A target mean nearest-neighbour distance for Al4Ga3As6P (Cm): search over the biaxial strain in the (100) plane

For Al4Ga3As6P (Cm), a mean nearest-neighbour distance of 2.424 Å is wanted, within 0.002 Å. The biaxial strain in the (100) plane that gives it is found from GFN1-xTB calculations in tblite. Calculations can be carried out at -2, -1, 0, +1 and +2 %, and at no other settings.

First, 0 % is tried. It gives 2.418 Å.
+1 % is chosen next. The reason is that the current value is too low and stretching a crystal usually moves its atoms apart. The run at +1 % gives 2.425 Å.
The result is close enough to 2.424 Å, and the search is complete.